### Target volume per atom for Al3GaAs3P (Pm): a search over the share of As replaced by Sb

I looked for the share of As replaced by Sb at which the volume per atom of Al3GaAs3P (Pm) reaches 23.6 Å³, within 0.2 Å³, by calculating it with PBEsol in VASP 6.6.1. Only 0, 33.3, 66.7 and 100 % can be used as settings.

At 0 %, the first calculation yields 22.2 Å³. The value from the first run, taken at an end of the range, was too low. The settings left to try all lie on the same side of it. Of these, 33.3 % is next, with a result of 23.7 Å³. The value is within the tolerance, so the search was complete after two runs. By interpolation between the runs, the value of exactly 23.6 Å³ corresponds to roughly 31.1 %.